# Locating the biaxial strain in the (001) plane at which Sc3AlN4 (C2/m) attains a given volume per atom

For Sc3AlN4 (C2/m), the question is which biaxial strain in the (001) plane brings the volume per atom to 10.53 Å³, within 0.02 Å³. This is answered by calculations with r2SCAN in the unnamed plane-wave code. Runs are limited to -2.4, -1.6, -0.8 and 0 %, and no intermediate settings are available.

At 0 %, the starting point, the result is 10.64 Å³.

So far the value is too high. It is known that stretching a crystal usually gives it more volume. The search therefore moves to -0.8 %, which gives 10.53 Å³.

The target value is thus reached within the tolerance, and the search ends at this point.